At which pressure does the lattice parameter a of BaCaTi2O6 (Pm) reach 3.90 Å, within 0.01 Å? We answer this with PW91 calculations in SIESTA 5.4.2. We can only run the calculations at 0, 4, 8 and 12 GPa.

First setting: 0 GPa. Result: 3.92 Å.

The current value is too high. From physics, pressure usually shortens the lattice parameters. That points us to 4 GPa, and the run gives 3.90 Å. This is within the tolerance, so the search ends here.